Search among crystals of space group I4/mmm for a given Debye temperature

The task is to find, among 11 crystals of space group I4/mmm, one with a Debye temperature of 518 K to within 20 K. Candidates are calculated one by one with PBEsol in the unnamed code. The table below lists the mean nearest-neighbour distance for each candidate, taken from earlier calculations.

\begin{tabular}{lr}
\hline
candidate & mean nearest-neighbour distance (Å) \\
\hline
Zr4CN3 & 2.2803 \\
Fe2CoPt5 & 2.6920 \\
Ba3Bi2O6 & 2.3056 \\
TaMo2 & 2.7290 \\
Ti2TaW5 & 2.7364 \\
Nb2W3 & 2.7533 \\
K2La2Si3O10 & 1.9353 \\
ThAl8Ni4 & 2.5862 \\
Hf4CN3 & 2.2504 \\
Ni8W & 2.4736 \\
Ti4CN3 & 2.0980 \\
\hline
\end{tabular}

The choice is guided by earlier results for crystals of space group I4/mmm, in which a larger mean nearest-neighbour distance is mostly accompanied by a lower Debye temperature. The first candidate is Fe2CoPt5, with a Debye temperature of 353 K. The result falls short of the target. The next candidate is therefore Ni8W, whose mean nearest-neighbour distance is smaller at 2.4736 Å, and it yields 459 K. From the last two results, a linear estimate suggests a mean nearest-neighbour distance of about 2.3520 Å. The remaining candidate nearest to this is Ba3Bi2O6 (2.3056 Å), giving 264 K. The result for Ba3Bi2O6 moved away from the target, against the rule of thumb, so the mean nearest-neighbour distance evidently does not decide the matter alone. With the result below the target, K2La2Si3O10 follows, having a mean nearest-neighbour distance of 1.9353 Å, which is smaller. Its result is 545 K. With the result above the target, Hf4CN3 follows, having a mean nearest-neighbour distance of 2.2504 Å, which is larger. Its result is 533 K. The result falls within the tolerance of the target, so this is the crystal being sought.